This section looks for the pressure at which Ti4CN3 (Pmmm) has a volume per atom of 9.15 Å³. A deviation of 0.02 Å³ is allowed. The calculations use GFN1-xTB in tblite. We were limited to runs at 0, 3, 6, 9 and 12 GPa.

At 0 GPa, the first run gives 9.38 Å³. So far the result is too high. Since pressure lowers the volume per atom, the next setting should be 3 GPa. The run with 3 GPa gives 9.27 Å³.

A straight line through the last two runs reaches the target at about 6.3 GPa. The nearest available setting is 6 GPa. It gives 9.16 Å³. This is within the tolerance. The search is complete.